# Search of crystals of space group I-42m that contain sulfur for a crystal of given elastic constant C44

This brief looks among 13 crystals of space group I-42m that contain sulfur for one with an elastic constant C44 of 17.3 GPa, with a tolerance of 2.0 GPa. Runs use PET-MAD-S 1.6 in UPET, one candidate at a time.

For each candidate, the mean nearest-neighbour distance is already known from earlier calculations:

| candidate | mean nearest-neighbour distance (Å) |
|---|---|
| TiZnCu2S4 | 2.296 |
| Be2GaCuS4 | 2.171 |
| GaCd2CuS4 | 2.365 |
| Cu2AgSbS4 | 2.344 |
| CdAg2SiS4 | 2.296 |
| Zn2AlAgS4 | 2.315 |
| BeAg2SnS4 | 2.276 |
| ScZn2CuS4 | 2.337 |
| BeAg2GeS4 | 2.255 |
| NaCu2SbS4 | 2.379 |
| Be2AlCuS4 | 2.169 |
| ZnCu2GeS4 | 2.275 |
| Na2SrPbS4 | 2.636 |

Among crystals of space group I-42m that contain sulfur, a larger mean nearest-neighbour distance has mostly gone with a lower elastic constant C44 in earlier results. This guides which candidate I try next.

1. I start with BeAg2GeS4, which gives 29.8 GPa.
2. Too high. I pick Cu2AgSbS4, with a larger mean nearest-neighbour distance of 2.344 Å, and get 29.6 GPa.
3. That is too high, so I turn to a crystal with a larger mean nearest-neighbour distance: NaCu2SbS4, at 2.379 Å. It gives 18.5 GPa.

This is the crystal I was looking for, so the search ends here.